Using LDA in GPAW 26.7.0, the thickness of a film with (11-20) faces is varied until the work function of TaNbN2 (P-6m2) lies within 0.005 eV of 4.497 eV. Structures used here come from an earlier relaxation with PBEsol. Only the settings 4.4, 5.9, 7.3 and 8.8 Å were available for the runs.

The first run, at 7.3 Å, gives 4.481 eV. This is too low, and one run does not show which way to go, so a second run is made at 8.8 Å. It gives 4.494 eV. With 4.494 eV at 8.8 Å, the target is met after two runs.